# Screening crystals of space group R-3m that contain fluorine for a target Young's modulus

Which of 10 crystals of space group R-3m that contain fluorine has a Young's modulus of 55 GPa, to within 1 GPa? To answer this, the Young's modulus is calculated for one candidate at a time, with SevenNet-0 in SevenNet 0.13.0. The following table shows the formation energy of the candidates, as found in earlier calculations.

```
candidate  formation energy (eV/atom)
YAgF4                          −3.016
BaCaF4                         −3.832
ScAgF4                         −2.885
NaScF4                         −3.508
AgSbF4                         −1.811
CsNaF2                         −2.550
BaPbBr2F2                      −2.174
AgHF2                          −1.300
LiSbF4                         −2.369
CdSnF4                         −2.177
```

Earlier results for crystals of space group R-3m that contain fluorine show that those with a higher formation energy mostly have a lower Young's modulus. This guides the choice of the next candidate.

First, LiSbF4 is calculated, giving 44 GPa.

Since the value falls short of the target, the next candidate should have a lower formation energy. This is ScAgF4, at −2.885 eV/atom, which yields 37 GPa.

Contrary to the rule of thumb, ScAgF4 takes us further from the target. Clearly formation energy is not the only factor, and we continue. As the result lies below the target, the next choice is NaScF4, with a lower formation energy of −3.508 eV/atom. It gives 73 GPa.

Assuming a straight line through the last two results gives an estimated formation energy of −3.196 eV/atom. Of the candidates still open, YAgF4, with −3.016 eV/atom, is closest. It gives 56 GPa.

This crystal meets the requirement, and the search is complete.